**Finding a crystal with a wanted formation energy among crystals of four elements**

This search goes through 14 crystals of four elements looking for a formation energy of -0.89 eV/atom within 0.07 eV/atom. The formation energy of each candidate comes from a separate PBE+D3(BJ) calculation in GPAW.

Earlier calculations give the mean nearest-neighbour distance of all candidates, collected in the following table.

| candidate | structure | mean nearest-neighbour distance (Å) |
|---|---|---|
| AlPSe2S2 | P-4 | 2.17 |
| V2W2SeS7 | Pm | 2.37 |
| VW3Te4S4 | P3m1 | 2.50 |
| ReW2MoSe8 | P3m1 | 2.53 |
| Ta3Bi3Te4Se2 | P3m1 | 2.92 |
| HfTaSe2S2 | Pm | 2.53 |
| GaIn2SbAs2 | P3m1 | 2.59 |
| VWTeS3 | P3m1 | 2.44 |
| AlGa3Sb2P2 | Amm2 | 2.47 |
| Li2PbAsN | P4/mmm | 2.28 |
| Ca2SnPbF8 | P4mm | 2.26 |
| HfPd2Te4Se2 | P3m1 | 2.69 |
| VBiSe2S2 | Pm | 2.46 |
| AlCuCl2F2 | P4mm | 1.98 |

Previous results for crystals of four elements show formation energy mostly increasing with mean nearest-neighbour distance, so the candidates are chosen with that in mind. For VWTeS3, the first candidate, we get -0.72 eV/atom. Above target. Going to a smaller mean nearest-neighbour distance, we calculate V2W2SeS7 (2.37 Å) and get -0.93 eV/atom. This crystal meets the target within the tolerance. The search took two runs in total.